The aim is to find which of 10 crystals of four elements has a minimum direct gap of 2.392 eV, to within 0.200 eV. The minimum direct gap is calculated for one candidate at a time with GLLB-SC in GPAW 26.7.0. The crystal structures were relaxed beforehand with r2SCAN, a different method from the one used for the values here.

For each candidate, the mean atomic mass is available in advance, as follows.

```
candidate    structure  mean atomic mass (u)
Na3In2CoO6        C2/m                 37.79
BeCd5SeS5           Cm                 67.53
ZrHfTi2O8           Cm                 41.12
SiSnPb2As4         I-4                107.61
Cd5HgSeS5           Cm                 83.49
BeCd2SeS2         Imm2                 62.82
SrCaHf2O6        I-42m                 58.07
Ba2TlPCl2        P-6m2                 96.82
Ba4NbInO8         C2/m                 63.22
ZnCd3Te2Se2         Cm                101.97
```

Previous results show a tendency, within crystals of four elements, for a higher mean atomic mass to go with a smaller minimum direct gap. This informs the order in which candidates are examined. Cd5HgSeS5 is taken first, and its minimum direct gap is 1.653 eV. Since the result is below the target, Ba4NbInO8 is chosen next for its lower mean atomic mass of 63.22 u. Its result is 4.819 eV. The result lies above the target. The next choice, BeCd5SeS5, has a higher mean atomic mass of 67.53 u and gives 2.426 eV. This crystal is therefore the one being looked for.